### Screening crystals that contain platinum by mean nearest-neighbour distance

Among 8 crystals that contain platinum, one with a mean nearest-neighbour distance of 2.5072 Å, within 0.0200 Å, is wanted. The calculations are done with PET-OMat-S in UPET, candidate by candidate.

Here are the candidates with their mean atomic mass, which is known in advance.

```
candidate      structure  mean atomic mass (u)
Zr4ZnPt             C2/m                104.23
CoPtRuSi6           P3m1                 58.18
Al4Pt3Rh              R3                 99.51
Fe5Ni2Pt3         P4/mmm                 98.19
La2PtSi6            Amm2                 71.27
Fe6NiPtB8             C2                 42.21
PdPt3             P4/mmm                172.91
Ni2PtIrSi2Ge2         Pm                 88.26
```

In earlier results for crystals that contain platinum, the mean atomic mass and the mean nearest-neighbour distance mostly rise together, so a higher mean atomic mass points to a larger mean nearest-neighbour distance. This guides the choice.

1. A first calculation for Fe6NiPtB8 gives 1.9777 Å.
2. The value falls short of the target, so we go to a higher mean atomic mass. For Zr4ZnPt (mean atomic mass 104.23 u), the result is 2.9088 Å.
3. The linear estimate from the last two results is a mean atomic mass of about 77.48 u. The closest remaining candidate is La2PtSi6, with 71.27 u, and it yields 2.5404 Å.
4. From a linear estimate, a mean atomic mass of about 68.30 u should hit the target. Of the remaining crystals, CoPtRuSi6 is closest at 58.18 u, and its result is 2.3654 Å.

The search ends without finding the crystal. As the rule guiding the search and the results so far suggest, its mean atomic mass should be between 58.18 u and 71.27 u. No candidate that has not yet been tried lies in this interval. Of the crystals computed, La2PtSi6 gave the closest value, 2.5404 Å.